The search covers 9 crystals of space group P2/m, looking for a net spin moment per atom of 1.163 μB with a tolerance of 0.050 μB. Each candidate is calculated separately with SCAN in VASP. Before these calculations, the geometries were relaxed with PBEsol.

Earlier calculations provide the density of states near the Fermi level of all candidates, as summarized below.

```json
[
  {"candidate": "Fe2NiRu", "DOS within 0.2 eV of the Fermi level (states/eV per atom)": 0.92},
  {"candidate": "Fe2NiIr", "DOS within 0.2 eV of the Fermi level (states/eV per atom)": 0.87},
  {"candidate": "Co2CuAg", "DOS within 0.2 eV of the Fermi level (states/eV per atom)": 0.48},
  {"candidate": "Cd2FeAgO4", "DOS within 0.2 eV of the Fermi level (states/eV per atom)": 0.14},
  {"candidate": "MnFe2Ni", "DOS within 0.2 eV of the Fermi level (states/eV per atom)": 0.96},
  {"candidate": "FeNiPt2", "DOS within 0.2 eV of the Fermi level (states/eV per atom)": 0.63},
  {"candidate": "Fe5Co2Ni3", "DOS within 0.2 eV of the Fermi level (states/eV per atom)": 0.72},
  {"candidate": "Mn3WSb4", "DOS within 0.2 eV of the Fermi level (states/eV per atom)": 0.45},
  {"candidate": "ZrTi2CrN4", "DOS within 0.2 eV of the Fermi level (states/eV per atom)": 0.45}
]
```

The choice is guided by earlier results for crystals of space group P2/m: in these, a higher density of states near the Fermi level mostly comes with a larger net spin moment per atom.

Calculation starts with Fe2NiRu, whose net spin moment per atom comes out at 1.619 μB. A value that is too high calls for a lower density of states near the Fermi level, so Fe5Co2Ni3, whose density of states near the Fermi level is 0.72 states/eV per atom, is calculated next, giving 1.901 μB. With Fe5Co2Ni3, the result moved the wrong way, a sign that the density of states near the Fermi level does not determine everything. The search proceeds nonetheless. The next candidate, Mn3WSb4, has a lower density of states near the Fermi level of 0.45 states/eV per atom, chosen because the last result was too high. Its result is 1.174 μB. This crystal is the one sought, which ends the search after three runs.